### Screening crystals that contain arsenic for a target value of the minimum direct gap

Among 8 crystals that contain arsenic, one is sought whose minimum direct gap equals 1.58 eV within 0.05 eV. The candidates are calculated one after the other with PBE0 in PySCF 2.15.1. The crystal structures had been relaxed with LDA before these calculations.

The mean atomic mass is known for every candidate and is given in the following table.

| candidate | mean atomic mass (u) |
|---|---|
| AlAs (wurtzite) | 51.0 |
| In2AsP (Pmn2_1) | 83.9 |
| AlIn3As4 (Cm) | 83.9 |
| InAs (wurtzite) | 94.9 |
| Al4AsP3 (Amm2) | 34.5 |
| In4AsP3 (Amm2) | 78.4 |
| In3AsP2 (P3m1) | 80.2 |
| Al2AsP (Pmn2_1) | 40.0 |

Among crystals that contain arsenic, the minimum direct gap has in earlier results mostly fallen as the mean atomic mass rises, and the search is guided accordingly.

The search begins with In3AsP2. Its minimum direct gap is calculated to be 1.67 eV. As the value exceeds the target, the next candidate should have a higher mean atomic mass. This is In2AsP, at 83.9 u, which gives 1.61 eV. The result matches the target of 1.58 eV within the tolerance, so this crystal is the one looked for, found after two runs.